Finding the biaxial strain in the (001) plane at which La3Si2 (P4/mbm) reaches the wanted density

At what biaxial strain in the (001) plane does the density of La3Si2 (P4/mbm) come to 5.621 g/cm³, within 0.009 g/cm³? The runs below, done with r2SCAN in VASP 6.6.1, answer this. Keep in mind that we can run it at -2.4, -1.6, -0.8 and 0 %, and at no other setting.

The first run was at 0 %, with a result of 5.562 g/cm³.

Up to now the value is too low. It is known that stretching a crystal usually lowers its density. Following that, the search moves on to −1.6 %, where the result is 5.679 g/cm³.

A linear estimate from the last two runs gives about −0.81 %. The next run was therefore at −0.8 %, the nearest available setting, with a result of 5.620 g/cm³.

This result is close enough to 5.621 g/cm³, so no further runs are needed. The search took three runs in total.